**Matching a target electron affinity among films that contain aluminium**

This brief searches 11 films that contain aluminium for one whose electron affinity is 3.893 eV, to within 0.080 eV. Each candidate is calculated in turn with HSE03, using VASP 6.6.1. These calculations start from structures that had already been relaxed with r2SCAN.

The table lists the band gap of each candidate, taken from earlier calculations.

| candidate | crystal structure | film | band gap (eV) |
|---|---|---|---|
| Sc4AlN5(010) | Immm | 6.7 Å | 1.3 |
| AlGa2B3N6(010) | Cm | 4.3 Å | 1.7 |
| AlP(110) | zinc blende | 17.4 Å | 1.7 |
| AlGaIn3P5(11-20) | R3m | 6.1 Å | 1.1 |
| AlSiP3(001) | Pnma | 6.1 Å | 1.7 |
| Al2Ga3As5(100) | I-4m2 | 6.0 Å | 0.7 |
| Sc3AlN4(010) | C2/m | 7.7 Å | 1.5 |
| Al2InSb3(010) | Imm2 | 13.3 Å | 1.0 |
| AlGaPN(11-20) | P3m1 | 3.5 Å | 3.2 |
| Al3GaInP5(11-20) | R3m | 5.9 Å | 1.0 |
| Al2In3As5(11-20) | R3m | 6.3 Å | 0.9 |

Among films that contain aluminium, a larger band gap mostly goes with a smaller electron affinity, according to earlier results. The search uses this to choose the next candidate. Calculating Al2InSb3(010) first gives an electron affinity of 3.993 eV. The result lies above the target. The next candidate therefore has a larger band gap: AlGaIn3P5(11-20), at 1.1 eV, which gives 4.579 eV. The result for AlGaIn3P5(11-20) moved away from the target, against the rule of thumb, so the band gap does not account for everything. The search goes on. To bring the value down, the search moves to a larger band gap. With 1.7 eV, AlGa2B3N6(010) is chosen, and it gives 3.868 eV. This crystal meets the target within the tolerance, which ends the search after three runs.